The strain along [1-100] under uniaxial stress is varied until the calculated volume per atom of Hf6CN5 (P-3m1) comes within 0.005 Å³ of 11.596 Å³. All runs use r2SCAN in VASP. Runs are restricted to the settings -1, -0.5, 0, +0.5 and +1 %.

The initial run is made at 0 % and gives 11.648 Å³.

At this stage the result was too high. It is known that stretching a crystal usually gives it more volume. Accordingly, the search moved to -1 %, where the calculated value was 11.593 Å³.

This result lies within the tolerance, and the search ended.

By interpolation between the calculated points, the setting for exactly 11.596 Å³ is about -0.945 %.